The following question is considered: which of 11 crystals that contain indium has a band gap of 2.41 eV, within 0.09 eV? The band gap is obtained with LDA in CP2K 2026.2, one candidate after another.

For each candidate, the volume per atom has already been calculated. The values are given below.

```
candidate      structure  volume per atom (Å³)
CaIn2O4           spinel                  14.0
InCuBr3           P2_1/c                  23.8
Al5InAs6            C222                  23.1
InSb         zinc blende                  33.7
Zr3Ti3In2C2         Pmmm                  16.3
In2AsP              P3m1                  26.2
Al5InSb6              Pm                  29.2
AlInO3               R3c                  10.0
In2PBr               R3m                  30.5
InBiO3              Pnma                  13.5
In2SeS            P2_1/m                  23.6
```

Earlier results for crystals that contain indium show that those with a larger volume per atom mostly have a smaller band gap. This is used to guide the choice of candidates.

The first candidate is In2AsP, for which a band gap of 0.00 eV is obtained.

A crystal with a smaller volume per atom is needed because the last value is too low. The choice falls on AlInO3 (volume per atom 10.0 Å³), which gives 2.45 eV.

With this, the crystal that was sought has been found.